The aim is to find the biaxial strain in the (001) plane that gives Sn2Pb6Te5Se3 (Amm2) a strain normal to the plane of -0.057 %, to within 0.010 %. We run calculations with PBEsol in VASP to find it. Only the following settings are possible for the runs: -1, -0.5, +0.5 and +1 %.

The first run is at -0.5 %. It gives 0.057 %.

The value so far is too high. We know that a crystal that is stretched in a plane usually gets thinner across it. So the next run used +0.5 %. It gave -0.055 %.

This is within the tolerance of the target, so the search ends.